Using the unnamed code with PBEsol, we calculate the bulk modulus of 11 crystals that contain silver one at a time, until one reaches 52.6 GPa within 4.0 GPa.

Below, each candidate is listed with its formation energy from earlier calculations.

```
candidate           formation energy (eV/atom)
Ca6Ag6SbAsP4 (P-6)                       -0.78
TiCu2Ag (I-4m2)                           0.04
CuAg (WC type)                            0.14
Zn2AlAgS4 (I-42m)                        -0.79
GaAgSnS4 (I-4)                           -0.46
TiAlAg2 (Cmcm)                           -0.11
Ag2SiSe3 (Cmc2_1)                        -0.22
AgAu4 (R-3m)                             -0.02
Ag4TeSe5 (I4/m)                          -0.05
Ag2AuSn (P-6m2)                           0.05
Al3Ag (I4/mmm)                            0.01
```

Guiding the search is a trend seen earlier in crystals that contain silver, whose members with a higher formation energy mostly show a higher bulk modulus.

First up is Al3Ag: 91.7 GPa. Too high. Moving to a lower formation energy, we try Ag2SiSe3 (-0.22 eV/atom) and get 53.5 GPa. The search is therefore over: this crystal meets 52.6 GPa.